Search over strain along [11-20] under uniaxial stress for La2O3 (P-3m1), target transverse strain 0.467 % within 0.040 %, using PBEsol in VASP 6.6.1. Choice of setting is restricted to -1, -0.5, +0.5 and +1 %.

First run at +1 %: -0.414 %.

The value is too low. Since a crystal that is stretched in one direction usually shrinks across it, the next setting is -0.5 %, which gives 0.218 %.

The last two points, joined by a straight line, give about -1.09 %. Closest available is -1 %, giving 0.444 %.

That meets the target of 0.467 % within tolerance after three runs. Search complete.